# Tuning the band gap of Na2Te (antifluorite) through the pressure

Which pressure brings the band gap of Na2Te (antifluorite) to 3.041 eV, give or take 0.030 eV? The answer comes from r2SCAN+D3(BJ) calculations in VASP. No values are stored for settings other than 0, 2, 4 and 6 GPa.

First, at 0 GPa: 2.773 eV.

With the first run at an extreme setting and a result below the target, there is no room to go further out. The search continues with 4 GPa and obtains 3.216 eV.

The last two runs, joined by a straight line, point to about 2.4 GPa. The nearest setting available is 2 GPa, and it gives 3.056 eV.

This is within the tolerance, so the search ends here.